In this example we have 13 films with (100) faces and want to find one whose ionisation energy is 5.70 eV, within 0.10 eV. The ionisation energy is calculated for one candidate at a time, using r2SCAN in VASP 6.6.1. For these calculations we started from crystal structures that had been relaxed with PBEsol.

Before we start, it helps to look at what earlier calculations tell us. The following table gives the band gap for each candidate.

```
candidate,crystal structure,film,band gap (eV)
CdPb3Te4(100),C2/m,7.3 Å,0.556
In2BAsP2(100),I-4m2,3.8 Å,0.472
Cs2SnBrCl5(100),I4mm,7.4 Å,3.081
CdCu2GeSe4(100),I-42m,8.6 Å,0.824
Al2In3P5(100),I-4m2,8.1 Å,1.489
Cs5Sr2Sb3(100),I4/mmm,11.7 Å,0.380
Al2GaAs3(100),I-4m2,6.0 Å,0.502
GaNO4(100),I-4,9.1 Å,3.520
In2BSb3(100),Imm2,6.3 Å,0.171
Hf5S2O8(100),–,"12 Å, S at the surface",1.873
Al4GaAs5(100),I-4,4.5 Å,0.193
MgGeN2(100),Pna2_1,13.7 Å,1.829
Cd5SeS4(100),Imm2,8.3 Å,2.061
```

A helpful pattern comes from earlier results for films with (100) faces: when the band gap is larger, the ionisation energy is mostly higher too. We use this to decide where to look.

Our first choice is Hf5S2O8(100). Its ionisation energy turns out to be 6.82 eV.

The result is too high. Following our rule, we turn to CdCu2GeSe4(100), which has a smaller band gap of 0.824 eV, and obtain 5.68 eV.

This crystal therefore meets the target of 5.70 eV within the tolerance, and the search stops after two runs.